### The thickness of a film with (110) faces at which TiRu (CsCl type) reaches a target density of states near the Fermi level

We search for the thickness of a film with (110) faces that sets the density of states near the Fermi level of TiRu (CsCl type) to 0.70 states/eV per atom within 0.01 states/eV per atom. Each run uses PBEsol in VASP 6.6.1. The geometries come from an earlier relaxation with PBE. Calculations are available only at 4.4, 6.5, 8.7 and 10.9 Å.

The initial setting is 6.5 Å. It yields 0.77 states/eV per atom. The result lies above the target. A second run at 8.7 Å is needed to find the direction. It yields 0.73 states/eV per atom.

The change moved toward the target but fell short. The next run goes further, to 10.9 Å. This yields 0.70 states/eV per atom. The target, 0.70 states/eV per atom, is thus met within the tolerance. In total the search took three runs.